# Value of biaxial strain in the (100) plane giving a required electronic permittivity for PbTiO3 (P4mm)

For PbTiO3 (P4mm), the biaxial strain in the (100) plane is varied until the electronic permittivity is 6.91 within 0.02. All runs use PBEsol in VASP. The available settings are limited to 0, +1.2, +2.4 and +3.6 %.

First run at 0 %: 7.19. The result of the first run, made at an end of the range, is too high. Only settings on one side are left, and +1.2 % comes next, giving 7.06. Taking the last two runs as a straight line, the target falls at about +2.6 %. The closest setting available, +2.4 %, yields 6.92. This is within the tolerance. The search is complete after three runs.

All runs described above are listed below in the order in which they were made.

```json
[
  {"strain (%)": 0, "electronic relative permittivity": 7.19},
  {"strain (%)": 1.2, "electronic relative permittivity": 7.06},
  {"strain (%)": 2.4, "electronic relative permittivity": 6.92}
]
```